Calculations with r2SCAN in VASP are used to locate the biaxial strain in the (001) plane at which Li2W2O7 (P-1) has a volume per atom of 12.17 Å³, within 0.02 Å³. Calculations are available only at -2, -1, 0, +1 and +2 %.

At +1 %, the starting point, the value is 12.54 Å³.

It is known that stretching a crystal usually gives it more volume. Given a result that is too high, the search continued with -1 %, which gave 12.27 Å³.

A straight line through the last two runs reaches the target at about -1.7 %. The nearest available setting is -2 %, which gives 12.18 Å³.

This satisfies the tolerance around the target 12.17 Å³, and the search concludes after three runs.